Among 10 films that contain aluminium, one with an electron affinity of 4.481 eV is sought. The tolerance is 0.040 eV. Candidates are calculated one after the other with PBE0@PBE in GPAW 26.7.0. Relaxation of the structures was done first, with PBEsol. Earlier calculations give the band gap of each candidate. The table lists them.

| candidate | crystal structure | film | band gap (eV) |
|---|---|---|---|
| AlInAs2(11-20) | R3m | 8.3 Å | 2.43 |
| Al2GaAs3(11-20) | P3m1 | 6.0 Å | 1.51 |
| Al2Ga5In3N10(11-20) | – | 8 Å, Al at the surface | 2.85 |
| InAlN2(11-20) | P3m1 | 6.6 Å | 2.87 |
| AlGaIn2As3P(010) | Cm | 4.1 Å | 3.01 |
| Al6Sb3AsP2(010) | Cm | 18.6 Å | 1.58 |
| Al3AsP2(010) | Imm2 | 17.6 Å | 2.26 |
| TaAlO4(001) | C2/m | 18.5 Å | 6.45 |
| AlBAs2(11-20) | R3m | 5.5 Å | 1.60 |
| Al2S3(0001) | R-3c | 5.4 Å | 3.65 |

Earlier results cover films that contain aluminium. In them, a smaller electron affinity usually accompanies a larger band gap. That trend guides which candidate comes next. The search starts with Al2Ga5In3N10(11-20). The result is 3.876 eV. Too low. The next pick is Al6Sb3AsP2(010), whose band gap is smaller, at 1.58 eV. The result is 3.833 eV. The value for Al6Sb3AsP2(010) lies further off than before. Other things besides the band gap matter. The search proceeds. As the value falls short of the target, a candidate with a smaller band gap is chosen, namely Al2GaAs3(11-20) (1.51 eV), which yields 4.484 eV. That is the crystal looked for. No further candidates are needed.